## Finding a target electron affinity among sheets that contain sulfur

Which of the 15 sheets that contain sulfur reaches an electron affinity of 3.8 eV, within 0.1 eV? The candidates are calculated in turn with LAK, using VASP. Before the present calculations, all structures were relaxed with PBE+D3(BJ). Values of the band gap from earlier calculations are available for all candidates and are listed below.

| candidate | form | band gap (eV) |
|---|---|---|
| Mo2Se3S | 2 layers | 1.373 |
| Mo2SeS3 | 2 layers | 1.424 |
| ZrSeS | 4 layers | 0.936 |
| SnS2 | single layer | 2.255 |
| In2SeS | single layer | 2.264 |
| Sb4Se5S | 2 layers | 1.254 |
| ZrHfSeS3 | 2 layers | 1.255 |
| ZrSn3S8 | 2 layers | 1.371 |
| MoS2 | turned 180°, S over S | 1.679 |
| SnSeS | 3 layers | 1.363 |
| TiSn4S10 | 2 layers | 1.208 |
| ZrHfSe2S2 | single layer | 1.115 |
| PtS2 | 3 layers | 0.923 |
| GeSeS | 2 layers | 0.361 |
| WMoS4 | 3 layers | 1.164 |

Since earlier results for sheets that contain sulfur show that a larger band gap mostly comes with a smaller electron affinity, the candidates are chosen with this in mind.

We begin with TiSn4S10, which gives 5.7 eV. Too high. We move to a larger band gap and take In2SeS, whose band gap is 2.264 eV. The result is 3.6 eV. The last two results indicate, by a linear estimate, a band gap of roughly 2.163 eV. Among those left, SnS2 with 2.255 eV is nearest, and its result is 5.0 eV. After three runs, the search ends without a match. The results so far, together with the rule that guided the search, place the wanted crystal at a band gap between 2.255 eV and 2.264 eV, yet none of the remaining candidates falls within that interval. The closest result was obtained for In2SeS, at 3.6 eV.